### Share of Se replaced by P as a means of setting the lattice parameter a of LaSe (rock salt)

The aim here is to find the share of Se replaced by P for which LaSe (rock salt) has a lattice parameter a of 6.0052 Å, within 0.0020 Å, using PBEsol calculations in VASP 6.6.1. Runs are limited to 0, 25, 50, 75 and 100 %, and no intermediate settings are available.

The initial calculation at 100 % yields 5.9763 Å. A value that is too low at the outermost setting leaves only one direction for the search. The next run therefore used 75 %, and the value obtained was 5.9828 Å. Since the last step moved toward the target but fell short, the next setting is 25 %, further along. The result is 6.0040 Å. The result is within the tolerance of the target value, so no further runs are needed.

All runs mentioned in this section appear in the table that follows, arranged in the order of their execution.

| share replaced (%) | a (Å) |
|---|---|
| 100 | 5.9763 |
| 75 | 5.9828 |
| 25 | 6.0040 |